Which of 10 crystals that contain platinum has a density of states near the Fermi level of 0.35 states/eV per atom, within 0.02 states/eV per atom? I worked through them one at a time with PBEsol calculations in CP2K. I took the crystal structures from an earlier relaxation with rev-vdW-DF2 and did not relax them again. I started from the mean atomic mass, which is known for all candidates:

| candidate | mean atomic mass (u) |
|---|---|
| TiPtMoSe6 (R3) | 90 |
| TaPtS4 (P2/m) | 84 |
| VPtS4 (P-3m1) | 62 |
| PtSnPbC (P3m1) | 133 |
| NbPtS4 (P2/m) | 69 |
| TiPtTe2Se2 (P-3m1) | 109 |
| ZrPtMoSe6 (R3) | 95 |
| TiPtS4 (P-3m1) | 62 |
| HfPtMoSe6 (R3) | 105 |
| TaPtTe4 (P2/m) | 148 |

In earlier results for crystals that contain platinum, the ones with a higher mean atomic mass mostly had a higher density of states near the Fermi level, which is what I used here.

I began with ZrPtMoSe6. Its density of states near the Fermi level comes out at 0.83 states/eV per atom. This is too high, so a crystal with a lower mean atomic mass is next: VPtS4, with 62 u. It gives 0.35 states/eV per atom. This is the one, and the search ends here.